For Ga4In3P7 (R3m), the biaxial strain in the (0001) plane was sought at which the density equalled 4.592 g/cm³ to within 0.020 g/cm³. The runs used PET-OMat-S in UPET 0.3.1. The set of settings at which runs could be made was restricted to -4.5, -3, -1.5 and 0 %.

The first run, at 0 %, gave 4.289 g/cm³. At this point the result was too low. It is known that stretching a crystal usually lowers its density. The search therefore moved to -3 %, which gave 4.492 g/cm³. A straight line through the last two runs reached the target at about -4.5 %. The nearest setting available was -4.5 %, which gave 4.598 g/cm³. This value was accepted as within the tolerance, which ended the search.